# Finding the biaxial strain in the (001) plane that gives AlInAsP (Pmm2) a chosen volume per atom

The volume per atom of AlInAsP (Pmm2) is to be brought to 23.905 Å³, within 0.020 Å³, by choosing the biaxial strain in the (001) plane. PBEsol calculations in VASP are used. Calculations are available only at -1.5, -1, -0.5 and 0 %.

A first calculation at 0 % yields 24.025 Å³. The last result was too high. In general, stretching a crystal usually gives it more volume. This led to -0.5 % as the next setting, with a result of 23.916 Å³. This is close enough to the target. The search took two runs in all.